## A search over the share of Si replaced by Al for a chosen lattice parameter c of Co3RuSi4 (R3)

We determine, through calculations with PET-OMat-S in UPET 0.3.1, the share of Si replaced by Al at which the lattice parameter c of Co3RuSi4 (R3) equals 7.94 Å within 0.01 Å. Runs were possible at 0, 6.25, 12.5 and 25 % and at no other settings, which limits the question to these points.

A first calculation at 6.25 % gives 7.89 Å. The result lies below the target, and with only one run the direction is unknown, so a second run follows at 12.5 %, giving 7.94 Å. The result falls within the tolerance, which ends the search after two runs.